The question is which of 8 crystals that contain ruthenium has a density of 12.239 g/cm³, within 0.200 g/cm³. The density is calculated one candidate at a time with PBEsol in VASP. Each candidate's mean atomic mass is already known. The table below shows these values.

| candidate | structure | mean atomic mass (u) |
|---|---|---|
| Mn3Ru3AsP2 | P-6 | 67.21 |
| CoRuSi2Sb2 | R3m | 76.62 |
| NiPd2RuGe2 | P-6m2 | 86.31 |
| PtRuW2 | Pmm2 | 165.96 |
| Lu4Ag2AuRu | R-3m | 151.71 |
| CoNi2Ru | P3m1 | 69.35 |
| Co6Ag5Ru3 | P3m1 | 85.44 |
| Hf2AlRu3 | P-3m1 | 114.53 |

Earlier results indicate a rule for crystals that contain ruthenium. Those with a higher mean atomic mass mostly show a higher density. The search relies on this rule.

We start with PtRuW2. The calculation gives 18.642 g/cm³.

Too high, so we move to a lower mean atomic mass. The candidate is Co6Ag5Ru3, at 85.44 u. The calculation yields 10.657 g/cm³.

The target is higher than this result. A candidate with a higher mean atomic mass is therefore chosen. Hf2AlRu3, at 114.53 u, gives 12.378 g/cm³.

This is the crystal that was looked for. No further candidates need to be checked.